What we set out to find was the pressure that brought the lattice parameter c of LaYGa2O6 (P4/mmm) to 7.620 Å within 0.004 Å, using r2SCAN calculations in the unnamed plane-wave code. Only the settings 0, 2, 4 and 6 GPa are admissible for the calculations.

To begin with we ran at 0 GPa, and the result was 7.669 Å. Since pressure usually shortens the lattice parameters, and our value was too high, we went to 4 GPa next. It came out at 7.621 Å. So we had hit the target within the tolerance and stopped.